Using PBE in VASP, we look for the biaxial strain in the (110) plane that brings the in-plane stress of Ca6SbAsN2 (Fm-3m) to −1.63 GPa, within 0.30 GPa. Now, runs can be done at -2.4, -1.2, +1.2 and +2.4 %, but not at any other setting.

We start at +2.4 %, which gives 3.06 GPa. What we have so far is too high. Physics helps here: more stretching needs more tensile stress. Following that, the next setting is −1.2 %, and it gives −1.78 GPa. This lands close enough to −1.63 GPa, so we are done after two runs. For exactly −1.63 GPa, interpolation between the runs gives about −1.09 %.